## The minimum direct gap of crystals that contain lead: a search for a given value

Among 9 crystals that contain lead, a crystal with a minimum direct gap of 2.39 eV within 0.08 eV is sought. The candidates are calculated one after another with PBEsol in Elk. The crystal structures had previously been relaxed with r2SCAN. The following table gives the mean atomic mass of every candidate, which is known in advance.

<table>
<tr><th>candidate</th><th>structure</th><th>mean atomic mass (u)</th></tr>
<tr><td>LaAlPbO4</td><td>I4mm</td><td>62.4</td></tr>
<tr><td>Pb2SeS</td><td>P-4m2</td><td>131.4</td></tr>
<tr><td>PbTe</td><td>rock salt</td><td>167.4</td></tr>
<tr><td>PbS</td><td>rock salt</td><td>119.6</td></tr>
<tr><td>PbTiO3</td><td>cubic perovskite</td><td>60.6</td></tr>
<tr><td>HfTiPb2O6</td><td>Fm-3m</td><td>73.7</td></tr>
<tr><td>HfPbO3</td><td>R3m</td><td>86.7</td></tr>
<tr><td>Cs2PbCl6</td><td>Fm-3m</td><td>76.2</td></tr>
<tr><td>Pb2TeSe</td><td>P4mm</td><td>155.2</td></tr>
</table>

The choice of candidates was guided by earlier results for crystals that contain lead, according to which those with a higher mean atomic mass mostly show a smaller minimum direct gap.

The search is begun with Pb2TeSe, giving 0.48 eV. To raise the result, a crystal with a lower mean atomic mass is selected: HfTiPb2O6 (73.7 u). Its calculation yields 2.47 eV. This crystal is therefore the one that was sought, and the search was concluded after two runs.